I wanted to find the biaxial strain in the (001) plane at which the volume per atom of AlN (rock salt) reaches 8.41 Å³, within 0.01 Å³, using PBEsol calculations in Quantum ESPRESSO. Only the settings -0.5, 0, +0.5 and +1 % are open to me for calculations.

Starting point: +0.5 %, result 8.35 Å³. The last value was too low. Because stretching a crystal usually gives it more volume, I chose +1 % for the next run, and it gave 8.40 Å³. The result lies within the tolerance of the target, so no further runs are needed.